The task is to find, among 12 crystals that contain oxygen, a crystal whose density is 5.2 g/cm³ to within 0.2 g/cm³. Candidates are computed one by one with SevenNet-0 in SevenNet. As a guide, the following table lists the mean atomic mass of each candidate, which is known beforehand.

| candidate | mean atomic mass (u) |
|---|---|
| SrLiLaZr3O9 (P3m1) | 43.4 |
| BaAl2SnO6 (I-42m) | 40.6 |
| Sc2Al3InCu3O12 (Cm) | 31.8 |
| ScIn3O6 (R3) | 48.5 |
| YScAl2O6 (R3) | 28.4 |
| YSc2AlO6 (R-3) | 30.2 |
| AlGaCu2O4 (P-3m1) | 36.0 |
| TaRuO4 (Cmmm) | 57.7 |
| SrCaHf2O6 (P4/mmm) | 58.1 |
| Ba2CuWO6 (I4/mmm) | 61.8 |
| CuSi2SnO6 (C2/c) | 33.4 |
| Hf2SnO6 (I4/mmm) | 63.5 |

In earlier results for crystals that contain oxygen, candidates with a higher mean atomic mass have mostly had a higher density, which points the search in a useful direction.

We start with YSc2AlO6, whose density comes out as 4.1 g/cm³. The result lies below the target. We therefore move to BaAl2SnO6, with a higher mean atomic mass of 40.6 u, and obtain 5.9 g/cm³. The linear estimate from the last two results places the target near a mean atomic mass of 36.6 u. The closest remaining candidate is AlGaCu2O4, at 36.0 u, which yields 5.5 g/cm³. A straight line through the last two results puts the target at a mean atomic mass of about 32.6 u. Of the candidates left, CuSi2SnO6 comes nearest (33.4 u), and it gives 4.2 g/cm³. It is worth recording where this search finishes. The bounds on the mean atomic mass are 33.4 u and 36.0 u, fixed by the results so far and by the guiding rule, and no untried crystal falls between them. The best we managed was 5.5 g/cm³, for AlGaCu2O4, after four runs in total.